**Which of the crystals of two elements has the wanted density**

Of 13 crystals of two elements, I want the one whose density is 4.93 g/cm³, within 0.20 g/cm³. Calculations with RPBE in SIESTA 5.4.2 are done for one candidate at a time. The following table gives the known mean atomic mass for every candidate.

| candidate | mean atomic mass (u) |
|---|---|
| CdS (zinc blende) | 72.2 |
| HfN (rock salt) | 96.2 |
| HgSe (zinc blende) | 139.8 |
| GaSb (zinc blende) | 95.7 |
| CuPd (CsCl type) | 85.0 |
| BAs (zinc blende) | 42.9 |
| SnSb (rock salt) | 120.2 |
| LaBi (rock salt) | 173.9 |
| Hg2Te (CdI2 type) | 176.3 |
| BAs (CsCl type) | 42.9 |
| ZnS (wurtzite) | 48.7 |
| ZnS (P6_3mc) | 48.7 |
| PbSe (rock salt) | 143.1 |

Among crystals of two elements, the mean atomic mass and the density have mostly risen together in earlier results: where the mean atomic mass is higher, the density is usually higher. The search uses this as a guide.

1. Starting with HgSe, the density is 7.05 g/cm³.
2. Above target. The next choice is HfN, with a lower mean atomic mass of 96.2 u, giving 13.23 g/cm³.
3. The result for HfN goes against the guide, so mean atomic mass cannot be the only factor. The search continues from here. Since the value is too high, a lower mean atomic mass is needed. BAs (zinc blende) has 42.9 u and gives 4.88 g/cm³.

So this is the crystal that fits the target of 4.93 g/cm³. The search ends after three runs.